Using PBE+D3 in SIESTA, I calculated the band gap for one candidate at a time, to find which of 13 crystals of space group Cm reaches 0.16 eV within 0.04 eV. For the structures themselves, I relied on an earlier relaxation with PBE+D3(BJ).

The known values of mean atomic mass for the candidates are these:

```
candidate    mean atomic mass (u)
Ge2AsP                       62.8
GaIn3S4                      67.8
AlInS3                       47.6
Ga5InSe4S2                   70.3
MgSn3O4                      55.6
GaInSe2                      85.6
GaIn5Se6                     93.1
Ga3InSe4                     80.0
Bi5SbTe5Se4                 141.4
Bi5SbTe8Se                  151.1
SiGeP2                       40.7
Ga6SeS5                      54.8
GaIn3Se4                     91.3
```

In earlier results for crystals of space group Cm, the mean atomic masses and band gaps mostly move in opposite directions, a higher mean atomic mass going with a smaller band gap. I used this when choosing among the candidates. For GaIn5Se6, the first candidate, the result was 0.35 eV. The result being too high, the next candidate was Bi5SbTe5Se4, which has a higher mean atomic mass (141.4 u). It gave 0.21 eV. That is too high, so I took a crystal with a higher mean atomic mass next: Bi5SbTe8Se, with a mean atomic mass of 151.1 u. It gave 0.18 eV. This crystal is therefore the one sought, found after three runs.